## Which pressure gives Si2SnO6 (C2) the wanted effective electron mass

Using GPAW 26.7.0 with GLLB-SC, we vary the pressure for Si2SnO6 (C2) until its effective electron mass comes to 0.523 mₑ, within 0.007 mₑ. Structures used here come from earlier relaxations with LDA. The setting can take the values 0, 4, 8 and 16 GPa, and runs at intermediate settings are not possible.

A first run at 4 GPa yields 0.570 mₑ.

This is too high, and one run does not show which way to go. A second run at 16 GPa gives 0.480 mₑ.

Drawing a straight line through the last two points gives about 10.3 GPa. The nearest setting we can use, 8 GPa, yields 0.524 mₑ.

The result is close enough to 0.523 mₑ, and no further runs are needed.